Among 10 crystals that contain silicon, we search for one whose transverse speed of sound equals 4.05 km/s to within 0.05 km/s. Each candidate is calculated in turn with rigid-ion Morse in LAMMPS 22 Jul 2025. For each candidate, the table below lists the mean nearest-neighbour distance obtained in earlier calculations.

```
candidate           mean nearest-neighbour distance (Å)
TiSiO4 (Fmmm)                                    1.6645
Si2SnO6 (C2)                                     1.6262
Mg4SiGe2SnO12 (P1)                               1.8123
SnSiO4 (P-3m1)                                   1.7322
TiSiO4 (I-4m2)                                   1.8430
MgSiO3 (R32)                                     1.8561
Zn4SiGe3O12 (R3)                                 1.8642
Zn2SiO4 (Pbam)                                   1.8600
Zn4Si3GeO12 (R3)                                 1.8083
TiSiO4 (Pmma)                                    1.6633
```

Among crystals that contain silicon, a larger mean nearest-neighbour distance has mostly gone together with a higher transverse speed of sound in earlier results, and the search makes use of this.

We begin with Si2SnO6, for which the calculation gives 2.04 km/s. Being below the target, this result leads us to Zn2SiO4, which has a larger mean nearest-neighbour distance of 1.8600 Å. The calculation returns 4.01 km/s. That crystal meets the target within the tolerance, so the search concludes here, having taken two runs.